At which biaxial strain in the (001) plane does the volume per atom of GeSnO4 (P2_1/c) come to 11.289 Å³, within 0.020 Å³? The following runs with PBE in GPAW settle this. The workflow can run calculations only at -0.8, 0, +0.8 and +1.6 %.

The first run, at 0 %, gives 11.069 Å³. The next run uses +1.6 %. It was chosen because the value so far is too low and because stretching a crystal usually gives it more volume. The result is 11.303 Å³. The result is within the tolerance, which ends the search. From interpolation between the runs, the setting for exactly 11.289 Å³ is about +1.504 %.